Picking out one of the crystals of space group Fd-3m with a given bulk modulus

Here there are 10 crystals of space group Fd-3m, and the goal is the one whose bulk modulus comes to 82 GPa, within 7 GPa. Each candidate is calculated separately with PET-MAD-S 1.6, using UPET 0.3.1.

Here is the formation energy for each candidate, taken from earlier calculations:

<table>
<tr><th>candidate</th><th>formation energy (eV/atom)</th></tr>
<tr><td>Pb2SeS</td><td>-0.693</td></tr>
<tr><td>Ga3Te4</td><td>-0.241</td></tr>
<tr><td>LiAl</td><td>-0.190</td></tr>
<tr><td>SnSe2</td><td>-0.416</td></tr>
<tr><td>TiS2</td><td>-1.523</td></tr>
<tr><td>Al3Te4</td><td>-0.443</td></tr>
<tr><td>SrSnSe2</td><td>-1.357</td></tr>
<tr><td>ZrHfH4</td><td>-0.558</td></tr>
<tr><td>ZrNbN2</td><td>-1.544</td></tr>
<tr><td>TaNbC2</td><td>-0.721</td></tr>
</table>

We lean on earlier results for crystals of space group Fd-3m here, which show that those with a higher formation energy mostly have a lower bulk modulus.

The first candidate is ZrHfH4, with a bulk modulus of 105 GPa. The value lies above the target. A crystal with a higher formation energy should help, so SnSe2 (-0.416 eV/atom) is next, giving 39 GPa. The linear estimate from the last two results is a formation energy of about -0.509 eV/atom. Of those left, Al3Te4 is nearest, with -0.443 eV/atom, and it comes out at 53 GPa. If you put the results up on the board next to the rule that guided the search, they say the formation energy of the crystal we are looking for ought to lie between -0.558 eV/atom and -0.443 eV/atom. When we check the candidates we have not tried yet, though, none of them lands in that range. The nearest result was 105 GPa, which came from ZrHfH4.